This section searches 8 elemental crystals for one with a Fermi velocity of 10.896 ×10⁵ m/s, within 0.200 ×10⁵ m/s, calculating one candidate at a time with revPBE+D3(BJ) in CP2K 2026.2. For each candidate, earlier calculations provide the volume per atom:

\begin{tabular}{lrr}
\hline
candidate & structure & volume per atom (Å³) \\
\hline
In & hcp & 26.141 \\
Tl & hcp & 29.556 \\
Au & fcc & 16.904 \\
Al & fcc & 15.070 \\
Sn & fcc & 26.528 \\
La & hcp & 36.541 \\
Ag & hcp & 16.669 \\
Ag & fcc & 16.605 \\
\hline
\end{tabular}

In earlier results for elemental crystals, those with a larger volume per atom were mostly the ones with a lower Fermi velocity. This is used to pick the next candidate.

The first candidate is Sn, with a Fermi velocity of 15.588 ×10⁵ m/s.

This is too high, so a crystal with a larger volume per atom comes next: La, whose volume per atom is 36.541 Å³. It gives 3.872 ×10⁵ m/s.

A straight line through the last two results puts the target at a volume per atom of about 30.538 Å³. Of the candidates left, Tl comes nearest (29.556 Å³), and it gives 11.011 ×10⁵ m/s.

This is the crystal that was looked for, and the search ends here.